At what strain along [001] under uniaxial stress does Cs2YAgCl6 (Fm-3m) have a band gap of 3.68 eV, within 0.01 eV? Calculations with PBE in GPAW 26.7.0 answer this. The geometries used here come from an earlier relaxation with PBEsol. Runs exist for 0, +1.5, +3 and +4.5 % only.

Starting at 0 % yields 3.85 eV.

Too high a value at the very first setting, which lies at one end of the range, leaves settings on one side only. Of these, +3 % is tried next and gives 3.68 eV. With that, the result lies within the tolerance, and the search stops after two runs.